Using PBEsol as run in VASP, calculations are performed for TiAl (P4/mmm) at several values of the pressure until its mean nearest-neighbour distance lies within 0.0030 Å of 2.7552 Å. It should be kept in mind that the runs are restricted to the settings 0, 3, 6 and 9 GPa.

At 0 GPa, the first run gives a value of 2.7967 Å. Pressure usually brings the atoms closer together, as is known from physics. With the current value too high, this fixes the side on which the next setting lies, and 6 GPa was therefore run. Its result was 2.7549 Å. This result lies close enough to the target, so no further runs are needed.